To find, among 12 crystals that contain molybdenum, the one with an effective hole mass of 0.94 mₑ, within 0.02 mₑ, I calculated the candidates one by one using PBE+D3(BJ) in the unnamed code. The following table gives the band gap of all the candidates, as found in earlier calculations.

| candidate | structure | band gap (eV) |
|---|---|---|
| WMoO4 | P-3m1 | 0.41 |
| WMoSe3S | Cm | 0.81 |
| MoTeSe | R3m | 0.57 |
| WMoS4 | C2/m | 0.81 |
| MoTeS | R3m | 0.36 |
| Mo2TeS3 | Pmn2_1 | 0.59 |
| W3MoS8 | Pmm2 | 0.81 |
| WMoS4 | Pmma | 0.76 |
| W2Mo2TeSe6S | P3m1 | 0.32 |
| WMo3S8 | Pmm2 | 0.77 |
| Mo3Se2S4 | Cm | 0.73 |
| W2Mo2Se7S | Cm | 0.77 |

Since earlier results for crystals that contain molybdenum show that a larger band gap mostly comes with a smaller effective hole mass, I let this guide the choice.

For Mo3Se2S4, the first one I calculated, the result was 0.75 mₑ. The value fell short, so I went on to MoTeSe, whose band gap of 0.57 eV is smaller. It came out at 1.06 mₑ. From a straight line through the last two results I estimated a band gap of about 0.63 eV, and Mo2TeS3, at 0.59 eV, was the closest one still untried. Its result was 0.93 mₑ. That matches 0.94 mₑ, so this crystal is the one the search was after.